The biaxial strain in the (0001) plane required for Se (P3_121) to have a mean nearest-neighbour distance of 2.4385 Å, within a tolerance of 0.0006 Å, is found through a series of PBE+D3 calculations in GPAW 26.7.0. Calculations are available only at the settings -2.25, -1.5, -0.75 and 0 %.

The first run, at -0.75 %, gives 2.4346 Å. To learn which way to move from a value below the target, a second calculation is carried out at -1.5 %. It gives 2.4381 Å. With the result inside the tolerance, the search is complete after two runs.